I want the pressure that brings the density of AlBPN (P3m1) to 3.129 g/cm³, within 0.007 g/cm³, and I find it through PBEsol calculations in GPAW 26.7.0. Only the following settings can be used for a run: 0, 2, 4 and 8 GPa.

The run at 0 GPa comes first and gives 2.995 g/cm³. The value so far is too low. Since pressure raises the density, I moved to 4 GPa, which gave 3.063 g/cm³. A linear estimate from the last two runs puts the target near 7.9 GPa, so I run at 8 GPa, the closest setting available. It gives 3.126 g/cm³. The value is within the tolerance, which completes the search in three runs.

The table below lists every run described above, in the order I made them.

```
pressure (GPa)	density (g/cm³)
0	2.995
4	3.063
8	3.126
```